Goal: find the pressure at which AlGa2In2P5 (R3m) has a volume per atom of 23.090 Å³ within 0.020 Å³, using PBE calculations in Quantum ESPRESSO 7.5. At settings other than 0, 0.5, 1 and 1.5 GPa, no runs can be done.

With 1.5 GPa as the starting point, the value is 22.607 Å³. The value so far is too low. Since pressure lowers the volume per atom, the next run moves to 0.5 GPa, which gives 22.918 Å³. Following a straight line through the last two runs leads to about -0.05 GPa. At 0 GPa, nearest to that, the result is 23.082 Å³. The target of 23.090 Å³ is met within the tolerance, and the search is complete after three runs.